The search concerned AgBiPCl (single layer): at which biaxial strain in its plane would its maximum zone-centre phonon frequency without LO shift be 307 cm⁻¹, within 1 cm⁻¹? It was carried out with r2SCAN in VASP 6.6.1. Only the settings -1, 0, +1 and +2 % were open to calculation.

A first run was made at 0 %. It gave 304 cm⁻¹. As the result lay below the target and the direction was not yet known, a second run was made at +2 %. This gave 297 cm⁻¹. By a linear estimate through the last two points, the target lay at about -0.9 %. At -1 %, the nearest setting that could be used, the result was 307 cm⁻¹. With this value inside the tolerance, the search was complete after three runs.